To locate the biaxial strain in the (0001) plane that brings the density of Si4Sn (R3m) to 3.336 g/cm³ (tolerance 0.010 g/cm³), we carried out a series of PBEsol calculations with the unnamed plane-wave code. Calculations are available only at the following settings: -2.4, -1.2, 0, +1.2 and +2.4 %.

The first run, at 0 %, gives 3.393 g/cm³.

Because stretching a crystal usually lowers its density, a value that is too high indicates on which side the target lies. The next run was therefore made at +1.2 % and yielded 3.332 g/cm³.

This agrees with the target of 3.336 g/cm³ within the tolerance, and the search ends after two runs.